For Ta2Ni (I4/mcm), we search for the share of Ni replaced by Pt that gives a shear modulus of 100.6 GPa within 0.9 GPa. The runs use r2SCAN in the unnamed plane-wave code. Calculations are available only at 0, 25, 50, 75 and 100 %.

The search begins at 25 %, with a result of 103.4 GPa. The result is too high. To find the direction, we run at 75 % and obtain 108.9 GPa. This step went in the wrong direction. At 0 %, on the other side, the result is 99.0 GPa. Between the neighbouring settings 0 % and 25 %, the result passes through the target of 100.6 GPa. Neither setting is within the tolerance. The nearest result is 99.0 GPa at 0 %. By linear interpolation, the target would be reached at about 9 %.

The following table gives every run in sequence.

```
share replaced (%)	shear modulus (GPa)
25	103.4
75	108.9
0	99.0
```